# The pressure at which Zn3SeS2 (P3m1) reaches the maximum zone-centre phonon frequency without LO shift I was after

Using SevenNet-0 in SevenNet, I looked for the pressure at which the maximum zone-centre phonon frequency without LO shift of Zn3SeS2 (P3m1) equals 296.0 cm⁻¹ to within 1.0 cm⁻¹. I could only run the calculations at 0, 1.5, 3 and 6 GPa, so the answer has to come from those settings.

My first run, at 0 GPa, gives 289.6 cm⁻¹. Because I had started at an extreme setting and fallen short, there was only one direction left to go. I moved to 3 GPa and obtained 301.9 cm⁻¹.

By a straight line through the last two points, the target should lie around 1.6 GPa. At 1.5 GPa, the nearest setting, the result is 295.8 cm⁻¹. That result lies within the tolerance, so three runs were all it took.